# Search among crystals that contain indium for a given band gap

Goal: find which of 15 crystals that contain indium has a band gap of 0.95 eV, within 0.09 eV. The band gap is calculated for one candidate at a time with HSE06 in PySCF 2.15.1. Structures were relaxed beforehand with PBEsol.

Candidates with their known mean atomic mass:

```
candidate,mean atomic mass (u)
YScInN3 (P3m1),48.5
In2BP3 (I-4m2),55.6
AlGaIn2As4 (Pm),78.3
AlGaInP3 (P3m1),50.7
GaIn2N3 (P-3m1),56.9
Al2In2Bi3P (Pmm2),117.7
InAlN2 (Pmn2_1),42.5
ScInN2 (P4/mmm),46.9
Al2InSb3 (I-4m2),89.0
AlInP2 (Pmn2_1),50.9
In2Cu2SeS3 (C2),66.5
CsIn2Ag2As3 (P-4m2),100.4
GaInSbP (P3m1),84.3
InS (Pnnm),73.4
In3SbP2 (I-4m2),88.0
```

Earlier results for crystals that contain indium show that those with a higher mean atomic mass mostly have a smaller band gap. This guides the choice.

1. Starting with ScInN2: 1.33 eV.
2. That is too high, so the next candidate should have a higher mean atomic mass: In2BP3, with 55.6 u, which gives 0.94 eV.

Found after two runs: this crystal is within the tolerance of the target value.